# A screen of crystals of four elements by Debye temperature

The question here is which of 9 crystals of four elements reaches a Debye temperature of 234 K, within 20 K. Candidates are calculated one after the other with PBEsol, using VASP. The following table collects the volume per atom of the candidates, as found in earlier calculations.

```
candidate	structure	volume per atom (Å³)
HfZn2SnO6	R3	11.38
ZrSi2SnO8	I-4m2	10.85
Y2ScAlO6	P4/mmm	11.28
Li3TaTe2Se2	Cmm2	32.08
MgSnB2O6	R-3	9.62
ZnIn2Se3S	Cm	25.79
MgCd3Te2Se2	P3m1	30.93
Y3Sc2InN6	P2/m	13.01
Sr2HfTiO6	Fm-3m	12.74
```

Within crystals of four elements, previous results show an opposite trend between the two properties: as the volume per atom increases, the Debye temperature mostly decreases. The next candidate is chosen with this in mind.

The search begins with HfZn2SnO6, which gives 476 K. Too high, so the next choice is ZnIn2Se3S, whose volume per atom is larger (25.79 Å³). The result is 224 K. This crystal fits the search, and no further candidates are needed.